Calculations with MACE-MPA-0+D3(BJ), run in MACE 0.3.16, are used here to find the shear strain between [001] and [110] that brings the minimum optical phonon frequency of ZrHfO4 (P-4m2) to 81 cm⁻¹ within 2 cm⁻¹. Here the choice is restricted: a run can be set up at 0, +1.5, +3 and +4.5 %, but nowhere else.

To begin with, a calculation at +3 % yields 76 cm⁻¹. Too low, then. To learn which way the value moves, a second calculation at +4.5 % follows, and it yields 84 cm⁻¹. Here the search comes up empty. Results for the neighbouring settings +3 % and +4.5 % enclose the target of 81 cm⁻¹, but both miss the tolerance. Closest is +4.5 %, at 84 cm⁻¹, and a straight line between the two results meets the target near +3.9 %.